A density of 8.587 g/cm³, within 0.200 g/cm³, is to be found among 8 crystals that contain tantalum. Calculations with PET-OMAD-S in UPET are carried out for one candidate at a time.

The candidates are listed below together with their mean atomic mass, which is already known.

```
candidate          mean atomic mass (u)
Ta2Nb3P5 (R-3m)                      80
TaNb3P4 (C2)                         73
TaCo3 (R-3m)                         89
TaMo2CN2 (P-6m2)                     69
Ta3NbC4 (P4/mmm)                     85
TiTaV2C4 (P2/c)                      47
Hf3Ta2Nb2N7 (R3m)                    84
TaVH (Cm)                            78
```

The selection makes use of the observation, from earlier results for crystals that contain tantalum, that a higher mean atomic mass is mostly accompanied by a higher density.

1. The calculation is first performed for TaCo3, yielding a density of 12.886 g/cm³.
2. To lower the result, a crystal with a lower mean atomic mass is required, and TaMo2CN2, with 69 u, is selected. It gives 11.178 g/cm³.
3. A crystal with a lower mean atomic mass is needed because the last value is too high. The choice falls on TiTaV2C4 (mean atomic mass 47 u), which gives 8.203 g/cm³.

For a target of 8.587 g/cm³, the results and the rule of the search point to a mean atomic mass between 47 u and 69 u. None of the candidates not yet computed has a mean atomic mass in this range, and the search was therefore concluded after three runs. The closest result was that of TiTaV2C4, at 8.203 g/cm³.